**The lattice parameter a of SbTe3 (R3m) as a function of pressure**

For SbTe3 (R3m), we seek the pressure at which the lattice parameter a comes to 4.03 Å within 0.02 Å, using PBEsol calculations in VASP 6.6.1. Calculations are available only at 0, 2, 4 and 8 GPa, so the answer must be chosen from these settings.

Starting at 0 GPa gives 4.12 Å.
Because pressure usually shortens the lattice parameters, a value that is too high calls for a move to 2 GPa. That setting gives 4.03 Å.
The target of 4.03 Å is thereby reached within the tolerance, after two runs in total.